Searching among crystals of three elements for a wanted transverse speed of sound

Out of 9 crystals of three elements, we look for a crystal whose transverse speed of sound comes to 2.177 km/s, allowing 0.080 km/s. Its transverse speed of sound is computed candidate by candidate with r2SCAN in VASP. Earlier calculations give the mean nearest-neighbour distance of each candidate, and these values are listed in the table below.

```
candidate	mean nearest-neighbour distance (Å)
Si3GeC4 (P-43m)	1.902
Cd2SnO4 (Imma)	2.119
CsCdCl3 (cubic perovskite)	2.848
In4Sb3P (P-43m)	2.697
Cd4Te3Se (Amm2)	2.752
Al3InP4 (P-43m)	2.398
PdPt3Se8 (R-3)	2.550
ZrHf3N4 (Pm-3m)	2.265
Ba3GeO (Pm-3m)	2.907
```

The choice of candidates is guided by what earlier results show for crystals of three elements, namely that those with a larger mean nearest-neighbour distance mostly have a lower transverse speed of sound. For the first candidate, Cd4Te3Se, the transverse speed of sound is found to be 1.595 km/s. Since the value lies below the target, we turn to a crystal with a smaller mean nearest-neighbour distance, namely In4Sb3P with 2.697 Å, and obtain 2.134 km/s. Because this result meets the target of 2.177 km/s within the tolerance, this crystal is the one the search was after.